The aim is the share of Ba replaced by Sr at which Ba3HfTi2O9 (P-3m1) has a formation energy of -3.1758 eV/atom (tolerance 0.0020 eV/atom). Runs were done with SevenNet-l3i5 in SevenNet 0.13.0. There are no runs outside 0, 33.3, 66.7 and 100 %, so intermediate settings cannot be checked.

I began at 100 % and got -3.2110 eV/atom. Too low at the extreme setting means the remaining settings are all on one side. The next run uses 66.7 % and returns -3.1956 eV/atom.

The last two runs, joined by a straight line, reach the target at roughly 24 %. At 33.3 %, the nearest possible setting, the result is -3.1856 eV/atom. Fitting a line through the last two results puts the target near 1 %. I ran the nearest setting, 0 %: -3.1769 eV/atom. This meets the target within the tolerance. Total: four runs.